For ZnS (wurtzite), we look for the biaxial strain in the (0001) plane that brings the minimum direct gap to 2.643 eV, allowing a deviation of 0.008 eV, and we do so by running r2SCAN calculations in VASP. The only settings at which we can run the calculation are 0, +0.75, +1.5 and +2.25 %.

We begin at 0 %, where the calculation yields 2.794 eV. A value that is too high at an end of the range tells us which way to go, since settings exist on one side only. The next step is +0.75 %, and this run gives 2.771 eV. Going on in the same direction, to +2.25 %, because the last step did not go far enough, we obtain 2.639 eV. The result therefore lies close enough to the target of 2.643 eV, and we stop after three runs. By interpolation between the runs, we can place the exact value of 2.643 eV at roughly +2.205 %.